Finding the pressure that gives LaHfNO2 (Pmma) a chosen volume per atom

Using MACE-MPA-0+D3(BJ) in MACE, we look for the pressure that brings the volume per atom of LaHfNO2 (Pmma) to 13.9 Å³, within 0.1 Å³. Keep in mind that the settings are fixed in advance. Only 0, 3, 6, 9 and 12 GPa can be used.

We start at 12 GPa. This gives 13.1 Å³. To correct a value that is too low, we use the fact that pressure lowers the volume per atom. This leads to 6 GPa, and the run gives 13.5 Å³. A linear estimate from the last two runs puts the target near 0.0 GPa. The nearest setting we can use is 0 GPa. It gives 13.9 Å³. This is within the tolerance, so the search ends after three runs.

Here is an overview of all the runs, given in the same order as they were made.

<table>
<tr><th>pressure (GPa)</th><th>volume per atom (Å³)</th></tr>
<tr><td>12</td><td>13.1</td></tr>
<tr><td>6</td><td>13.5</td></tr>
<tr><td>0</td><td>13.9</td></tr>
</table>